At what biaxial strain in the (0001) plane does the mean nearest-neighbour distance of Ga3In2Sb5 (R3m) come to 2.7349 Å, within 0.0020 Å? I answered this with PBE calculations in VASP. It should be said that runs could only be carried out at -2, -1, 0, +1 and +2 %, and no intermediate settings were considered.

A first run was made at +2 %, and the result is 2.7440 Å.
It is known that stretching a crystal usually moves its atoms apart. As the result up to this point was too high, this pointed towards 0 %, which gave 2.7271 Å.
A linear estimate from the last two runs puts the target at roughly +0.9 %, so the next run was at +1 %, the closest setting available. It gives 2.7358 Å.
This lies close enough to the target of 2.7349 Å, and the search was therefore stopped after three runs.